# Finding the thickness of a film with (001) faces that gives ZrPt (Cmcm) the density of states near the Fermi level I want

The aim is to locate the thickness of a film with (001) faces for which the density of states near the Fermi level of ZrPt (Cmcm) comes to 0.717 states/eV per atom within 0.010 states/eV per atom, using PBEsol in VASP 6.6.1. The calculations can only be done at 6.4, 8.5, 10.7 and 12.8 Å, not at values in between.

At 6.4 Å, the first result is 0.908 states/eV per atom. The first run used the setting at the very end of the range, and its result was too high, so the search continued with the settings on the only side left, beginning with 10.7 Å. It gave 0.778 states/eV per atom. The change was in the right direction, though not enough of it, so the next run continues to 12.8 Å. The result is 0.717 states/eV per atom. This is close enough to the target of 0.717 states/eV per atom, and the search ends after three runs.